Out of 12 crystals of space group P3m1 we seek one whose minimum direct gap is 4.907 eV to within 0.100 eV, computing the minimum direct gap for one candidate at a time with WC in GPAW. The table below summarises the mean nearest-neighbour distance for each candidate, taken from earlier calculations.

```
candidate    mean nearest-neighbour distance (Å)
Al3SbAs2                                    2.49
AlSiCN                                      1.85
InSiCN                                      1.90
ScInN2                                      2.11
GaSiCN                                      1.86
AlBN2                                       1.64
Zn6SeS5                                     2.33
Zn3CdSe2S2                                  2.40
Zn2TeSe                                     2.49
AlBP2                                       2.08
Ga3As2P                                     2.42
Zn3Hg3Se2S4                                 2.42
```

The choice of candidates is guided by a trend seen in earlier results for crystals of space group P3m1: where the mean nearest-neighbour distance is larger, the minimum direct gap is mostly smaller.

Candidate 1 is Ga3As2P, giving 0.661 eV. Because the last result falls short of the target, AlBN2 is taken next for its smaller mean nearest-neighbour distance of 1.64 Å. Its result is 4.965 eV. This value satisfies the tolerance, and the search among the crystals stops with this one.